At which strain along [0001] under uniaxial stress does the maximum zone-centre phonon frequency without LO shift of InAlN2 (P3m1) reach 700 cm⁻¹, within 1 cm⁻¹? Calculations with PBEsol in Quantum ESPRESSO answer this. Only the settings -1.5, -0.75, 0, +0.75 and +1.5 % are available for runs.

Starting at 0 %, the result is 707 cm⁻¹.

The value is too high. With only one run the direction is unknown, so the next run probes +0.75 % and gives 700 cm⁻¹. The tolerance is met, which completes the search after two runs.